Using PBEsol in the unnamed plane-wave code, we calculate the surface energy of one candidate at a time, looking among 13 films that contain tungsten for one that gives 2.71 J/m² within 0.05 J/m². Before we start, it helps to look at the mean nearest-neighbour distance of each candidate, which is known from earlier calculations.

| candidate | crystal structure | film | mean nearest-neighbour distance (Å) |
|---|---|---|---|
| W3Si5Ge(010) | Fmm2 | 13.7 Å | 2.54 |
| TiWC2(11-20) | P-6m2 | 7.2 Å | 2.01 |
| Ta8W(100) | I4/mmm | 9.8 Å | 2.73 |
| TiW(100) | Cmmm | 9.4 Å | 2.65 |
| NbWO4(010) | Cmmm | 3.5 Å | 1.96 |
| RuWN(100) | P4/nmm | 4.2 Å | 1.99 |
| TiW7(010) | Cmmm | 11.2 Å | 2.68 |
| TaW2Si6(100) | C2/m | 11.9 Å | 2.57 |
| ThWB4(010) | Cmmm | 4.8 Å | 2.04 |
| WSi2(001) | I4/mmm | 3.9 Å | 2.51 |
| WSiC2(11-20) | P3m1 | 6.2 Å | 1.88 |
| Ta2RuW(110) | P4/mmm | 4.5 Å | 2.58 |
| WSiGe(0001) | P3_212 | 11.1 Å | 2.51 |

When we look at earlier results for films that contain tungsten, a larger mean nearest-neighbour distance tends to go with a higher surface energy. That gives us a sensible way to choose.

We start with WSiC2(11-20). The calculation gives 2.32 J/m². We are below the target, so we go to TiWC2(11-20), whose mean nearest-neighbour distance of 2.01 Å is larger. This gives 2.47 J/m². The result is below the target. Following the rule of thumb, we move to a larger mean nearest-neighbour distance and choose ThWB4(010) (2.04 Å), which gives 2.73 J/m². This is within the tolerance of the target, so this crystal is the one we were looking for.